Among 13 crystals that contain strontium, we look for one with a mean nearest-neighbour distance of 1.99 Å, to within 0.03 Å. Candidates are calculated one after another with PBEsol in VASP.

The following table gives the known mean atomic mass for every candidate.

```
candidate,mean atomic mass (u)
Sr3SbP (Pmm2),83.12
Sr2NbSnO6 (P4/m),48.29
SrPt2O6 (P-31m),63.75
SrCaTi2O6 (Pmm2),31.94
SrLi3GaTe4 (P-43m),76.51
SrPbO3 (cubic perovskite),68.56
SrCa4S5 (R-3m),40.82
SrZrAl2O6 (I-42m),32.88
SrSc2TiO6 (P4/mmm),32.14
Sr2CrPbO6 (Fm-3m),53.04
BaSrHfGeO6 (F-43m),57.21
SrRuO3 (P4/mbm),47.34
Sr4TiNb2PbO12 (P4/mmm),49.17
```

Earlier results hold a useful trend for crystals that contain strontium. Their mean nearest-neighbour distances mostly rise with their mean atomic masses, so a higher mean atomic mass points to a larger mean nearest-neighbour distance, and this guides the choice.

We start with BaSrHfGeO6 and obtain 2.11 Å. This is too high, so the next candidate has a lower mean atomic mass: Sr2CrPbO6, at 53.04 u. It gives 2.10 Å. Above the target: the next choice is Sr2NbSnO6, with a lower mean atomic mass of 48.29 u, giving 2.13 Å. Against the rule of thumb, Sr2NbSnO6 moved the value away from the target. The mean atomic mass alone does not decide the outcome. Since the last result exceeded the target, SrCa4S5 was tried next, as its mean atomic mass of 40.82 u was lower. It gave 2.84 Å. For SrCa4S5, the result lies further from the target than before. This shows that the mean atomic mass does not determine everything. Since the value lies above the target, we turn to a crystal with a lower mean atomic mass, namely SrCaTi2O6 with 31.94 u, and obtain 2.02 Å. This crystal is the one sought, and the search ends.